The target is a density of 5.14 g/cm³ for WO3 (P4/ncc), within 0.10 g/cm³, and the setting to be found is the share of W replaced by Mo. All runs use r2SCAN+rVV10 in the unnamed plane-wave code. Only the settings 0, 25, 50, 75 and 100 % can be used for the calculations.

A first run at 50 % gives 5.87 g/cm³. Since the result is too high and the direction is not known from a single run, we try 100 %. This gives 4.48 g/cm³.

Drawing a straight line through the last two results gives about 76 % for the target. The closest setting that can be run is 75 %. It gives 5.17 g/cm³. That is within the accepted range of the target, so the search finishes here.